Screening crystals of space group Pnma for a target minimum direct gap

Which of 9 crystals of space group Pnma has a minimum direct gap of 2.3 eV (tolerance 0.2 eV)? Candidates are evaluated sequentially with optB88-vdW in SIESTA 5.4.2.

The volume per atom of the candidates, known from previous calculations, is listed below.

```
candidate	volume per atom (Å³)
SnICl	30.2
PbICl	30.4
YAlO3	10.5
CaF2	12.5
CdF2	12.4
BaF2	18.0
GeICl	29.3
PbF2	16.2
BaH2	18.5
```

Previous results for crystals of space group Pnma establish a tendency for the minimum direct gap to be smaller where the volume per atom is larger. The search makes use of this. The first calculation, for BaH2, yields 3.6 eV. This is above the target, so the next candidate has a larger volume per atom: SnICl, with a volume per atom of 30.2 Å³. It gives 2.4 eV. With this result, the crystal matching the target of 2.3 eV is found.